Calculations with the unnamed plane-wave code at the r2SCAN+rVV10 level are applied to 9 point defects in crystals that contain rhodium, one at a time, to find a crystal whose change in volume per atom is -0.891 % within 0.080 %.

Previous calculations have established the distance to the site's neighbours for each candidate, and the table that follows gathers these results.

| candidate | crystal structure | defect | mean distance to neighbours (Å) |
|---|---|---|---|
| RhP2 | P2_1/c | Fe-doped, cell of 36 atoms | 2.259 |
| ThRh2Si2 | I4/mmm | Bi-doped, cell of 25 atoms | 2.686 |
| RhMo | R-3m | Pt-doped, −1% biaxial strain in the (0001) plane, cell of 32 atoms | 2.737 |
| RhSb3 | Im-3 | 8.33% Pb | 2.840 |
| TaAl5Rh4 | P4/mmm | Zn-doped, cell of 40 atoms | 2.580 |
| Rh | fcc | Ni-doped, cell of 27 atoms | 2.661 |
| CrRh3 | Cu3Au type | Fe-doped, cell of 32 atoms | 2.672 |
| CoRh | R-3m | Ag-doped, cell of 32 atoms | 2.653 |
| MnAl2FeRh4 | P4/mmm | Co-doped, cell of 32 atoms | 2.584 |

Earlier results for point defects in crystals that contain rhodium point to a common trend: where the distance to the site's neighbours is larger, the change in volume per atom is mostly larger as well. This relation guided the choice of candidates.

The first candidate is RhSb3 with 8.33% Pb, whose change in volume per atom comes out as 1.045 %. As the result exceeds the target, the search turns to a crystal with a smaller distance to the site's neighbours, namely Ag-doped CoRh (2.653 Å), and obtains 0.864 %. The value lies above the target, which points to a candidate whose distance to the site's neighbours is smaller. For Zn-doped TaAl5Rh4, with 2.580 Å, the result is -0.074 %. Too high a result leads next to Fe-doped RhP2, whose distance to the site's neighbours of 2.259 Å is smaller, and the calculation gives -1.165 %. After four runs, the search ends without a match. Both the accumulated results and the selection rule point to a distance to the site's neighbours between 2.259 Å and 2.580 Å for the sought crystal, but no remaining candidate lies in this range, and the nearest result, -1.165 %, belongs to Fe-doped RhP2.